# Adjustment of pressure to obtain a given band gap in ZnS (wurtzite)

The aim is to find the pressure for which ZnS (wurtzite) has a band gap of 2.52 eV, to within 0.03 eV. Calculations with PBEsol, carried out in Quantum ESPRESSO, serve this purpose. Results can be obtained at 0, 4, 8 and 16 GPa, and at no other settings.

An initial calculation at 0 GPa yields 2.16 eV. At the limit of the range the value obtained was lower than required. The search therefore moves inward to 4 GPa, for which the calculation gives 2.36 eV.

A straight line through the last two runs reaches the target at about 7.2 GPa. The nearest available setting is 8 GPa, which gives 2.52 eV. The result is therefore close enough to the target of 2.52 eV, and the search ends after three runs.